For CoCu2AuSn4 (P3m1), the pressure is varied until the density comes to 9.02 g/cm³ within 0.03 g/cm³. Runs use the chgnet package with CHGNet 0.3.0. Each run must use one of the following settings: 0, 1.5, 3 and 4.5 GPa.

At 1.5 GPa, the first calculation gives 9.26 g/cm³.

With the value too high, the search moves toward 0 GPa because pressure raises the density. That run gives 9.03 g/cm³. This meets the target 9.02 g/cm³ within the tolerance. The search ends here, after two runs.